# The biaxial strain in the (001) plane at which Co2NiPdPt2 (C2/m) reaches a given density

The task here is to find the biaxial strain in the (001) plane at which the density of Co2NiPdPt2 (C2/m) comes to 14.44 g/cm³, within 0.01 g/cm³. We answer it by calculation with EAM in LAMMPS 22 Jul 2025. Only a discrete set of settings can be examined here, namely -1, -0.5, 0, +0.5 and +1 %.

At 0 %, the starting point, the result is 14.49 g/cm³. It helps here to recall that stretching a crystal usually lowers its density. The value obtained so far is too high, so the next run uses +1 %, on the side this indicates, and yields 14.38 g/cm³.

Drawing a straight line through the last two results, we expect the target at about +0.45 %. The closest setting we can use is +0.5 %. It gives 14.43 g/cm³. That is within the tolerance, and the search stops here.